Protocol: selecting one of the crystals that contain cadmium by its effective hole mass

Which of 9 crystals that contain cadmium has an effective hole mass of 0.17 mₑ, within 0.01 mₑ? I calculate the effective hole mass candidate by candidate with PBE in SIESTA 5.4.2.

Known values of the band gap, from earlier calculations, for each candidate:

```
candidate             band gap (eV)
ZnCd3Se4 (P3m1)                0.74
MgZn2CdTe4 (Pm)                1.28
Zn5Cd3S8 (P3m1)                1.41
CdPb3S4 (R-3m)                 0.77
MgCd3SeS3 (Pm)                 1.35
Cd8Te6SeS (Cm)                 0.48
Mg2Cd2SeS3 (P3m1)              1.28
Cs2Y2Cd2TeSe5 (Amm2)           2.03
Zn3Cd2HgS6 (P1)                1.30
```

For crystals that contain cadmium, earlier results show the band gap and the effective hole mass mostly rising together: a larger band gap, a larger effective hole mass. I choose the candidates with this in mind.

I start with CdPb3S4. Its effective hole mass comes out as 0.32 mₑ. The value is above the target. I move to Cd8Te6SeS, whose band gap is smaller (0.48 eV), and obtain 0.17 mₑ. This is the crystal sought. The search is complete.